## Which of the zinc-doped crystals has the substitution energy we want

So we have 15 zinc-doped crystals to pick from. Target substitution energy: 1.62 eV, tolerance 0.10 eV. Calculations are PET-OMat-S in UPET, one crystal at a time.

Here is what earlier calculations give for the change in volume per atom of each candidate.

```
candidate   crystal structure                                                                defect  change in volume (%)
Sc3InN                  Pm-3m                                            Zn-doped, cell of 35 atoms                -0.572
Ti2VPt                Heusler                                            Zn-doped, cell of 32 atoms                 0.092
ScGa2InO6               P-3m1                                            Zn-doped, cell of 30 atoms                 0.933
W4Si7Ge                  Amm2                                            Zn-doped, cell of 24 atoms                 0.617
Al4Co2NiIr             P4/mmm                                            Zn-doped, cell of 32 atoms                 1.332
Al3Ga2InP6                 Cm                                            Zn-doped, cell of 36 atoms                 0.056
Ni3Pt              Cu3Au type                                            Zn-doped, cell of 32 atoms                -0.760
AlGa2InS6                  R3                                            Zn-doped, cell of 30 atoms                 1.027
SrTiO3       cubic perovskite                                            Zn-doped, cell of 40 atoms                 0.887
Au3Pt              Cu3Au type                                            Zn-doped, cell of 32 atoms                -0.132
CdSiO3                    R32                                            Zn-doped, cell of 40 atoms                -1.044
Al5Cu3Ru2              P4/mmm                                            Zn-doped, cell of 40 atoms                 0.246
MnCoTe           half-Heusler                                            Zn-doped, cell of 24 atoms                 4.065
NaAlSi                 P4/nmm  Zn-doped, +0.75% biaxial strain in the (001) plane, cell of 24 atoms                 0.289
HfAl3                  I4/mmm                                            Zn-doped, cell of 32 atoms                -0.156
```

For zinc-doped crystals, a larger change in volume per atom mostly goes with a higher substitution energy. That is what earlier results show. So it guides our choice. We start with Zn-doped Ni3Pt. Its substitution energy comes out at -0.18 eV. That's below the target. We go for a larger change in volume per atom: Zn-doped Al5Cu3Ru2, with 0.246 %. Result: 1.63 eV. This crystal fits. The search ends here.